This search looked for the biaxial strain in the (10-10) plane that gave Si9Ge5 (R3m) a volume per atom of 21.206 Å³, within 0.030 Å³. The volume per atom was calculated with Tersoff, using LAMMPS. We were able to run the calculations at -1, -0.5, 0, +0.5 and +1 % and at no other settings.

The first run, at 0 %, gave 20.910 Å³.

At this point the value was too low. From physics, stretching a crystal usually gives it more volume. Following this, +1 % was run next and gave 21.206 Å³. This met the target: at +1 %, the value was 21.206 Å³, after two runs in total.